**Finding a crystal with the required bulk modulus among crystals that contain aluminium**

Task: among 9 crystals that contain aluminium, identify one whose bulk modulus is 209 GPa to within 6 GPa. The bulk modulus is obtained with MACE-MPA-0+D3(BJ) calculations in MACE, one crystal at a time.

The following table lists the mean nearest-neighbour distance for each candidate, taken from earlier calculations.

| candidate | mean nearest-neighbour distance (Å) |
|---|---|
| AlGaCu2O4 (Pnnm) | 1.8844 |
| AlInCdO4 (R3m) | 2.0045 |
| GaAlAs2 (Pmn2_1) | 2.4527 |
| AlGa4InSb6 (Cm) | 2.6607 |
| Al2TeO6 (Cmmm) | 1.8807 |
| Al4TeSe2S (P3) | 2.4257 |
| Sc3AlGaN5 (I4mm) | 2.1332 |
| LaNb2AlO8 (C2) | 1.9293 |
| AlGaIn2Se6 (P-6m2) | 2.5639 |

In earlier results for crystals that contain aluminium, the mean nearest-neighbour distance and bulk modulus mostly move in opposite directions, a larger mean nearest-neighbour distance going with a lower bulk modulus. This shapes the choice.

We begin with AlInCdO4, which gives 151 GPa.

The value is too low. Moving to a smaller mean nearest-neighbour distance, Al2TeO6 (1.8807 Å) gives 204 GPa.

That matches the target within the tolerance, and the search is complete after two runs.